## The heat capacity at 300 K of crystals that contain oxygen and the search for a match

The task is to find which of 9 crystals that contain oxygen has a heat capacity at 300 K of 18.54 J/(K·mol of atoms), give or take 0.20 J/(K·mol of atoms). Each candidate is calculated in turn with PBEsol, using VASP.

For each of the candidates, the mean nearest-neighbour distance is known from previous calculations:

```
candidate                  mean nearest-neighbour distance (Å)
GaInO2 (R-3m)                                             2.07
Al3GaO6 (R3)                                              1.87
LuBO3 (R-3c)                                              1.55
BaTaO3 (cubic perovskite)                                 2.21
In2Cu3RhO6 (C2/m)                                         1.90
TiSi3O8 (Pmmm)                                            1.79
LuAsO4 (I4_1/amd)                                         1.79
NaLi2Co3O6 (C2/m)                                         1.96
Sc3AlO (Pm-3m)                                            2.35
```

In earlier results for crystals that contain oxygen, the mean nearest-neighbour distance and the heat capacity at 300 K have mostly risen together, so that a larger mean nearest-neighbour distance meant a higher heat capacity at 300 K. The search follows this trend.

We start with LuBO3. Its heat capacity at 300 K is 16.50 J/(K·mol of atoms).

Since the value falls short, the search moves to TiSi3O8, whose mean nearest-neighbour distance of 1.79 Å is larger. It gives 15.64 J/(K·mol of atoms).

Against expectation, the result for TiSi3O8 is further from the target than before. The mean nearest-neighbour distance is only part of the story, and the search proceeds. To bring the value up toward the target, we take GaInO2, with a larger mean nearest-neighbour distance of 2.07 Å. Its result is 20.65 J/(K·mol of atoms).

A straight line through the last two results puts the target at a mean nearest-neighbour distance of about 1.95 Å. Of the candidates left, NaLi2Co3O6 comes nearest (1.96 Å), and it gives 18.62 J/(K·mol of atoms).

This is close enough to the target of 18.54 J/(K·mol of atoms), so this crystal is the one the search was looking for, found after four runs.